For ScRu (CsCl type), we search for the pressure that brings the change in volume per atom to -2.80 %, allowing a deviation of 0.20 %. All runs use SevenNet-0 in SevenNet 0.13.0. Only the following settings are available for runs: 2, 4, 6 and 8 GPa.

At 8 GPa, the starting point, the result is -4.73 %. An initial calculation at the limit of the range gave a value below the target. Only settings in one direction are therefore left, and 4 GPa follows with -2.75 %.

We have reached the target of -2.80 % within the tolerance, which ends the search. Between the runs, interpolation puts the exact target of -2.80 % at about 4.10 GPa.